For ZnSiN2 (Pna2_1), the density depends on the share of Zn replaced by Mg. The search seeks a density of 3.066 g/cm³, within 0.090 g/cm³. The calculations use UPET with PET-OMAD-S. Runs can be made at 0, 25, 50, 75 and 100 % only.

The first run, at 50 %, gives 4.005 g/cm³. The value is too high. With only one run, the direction is unclear. A run at 25 % gives 4.454 g/cm³. The last step went the wrong way. The next run is at 75 %, on the other side. It gives 3.562 g/cm³. The last run came closer without reaching the target. The search continues to 100 %. This yields 3.128 g/cm³. This is within the tolerance, and the search ended.

All runs are given in the following table. They appear in the order in which they were made.

| share replaced (%) | density (g/cm³) |
|---|---|
| 50 | 4.005 |
| 25 | 4.454 |
| 75 | 3.562 |
| 100 | 3.128 |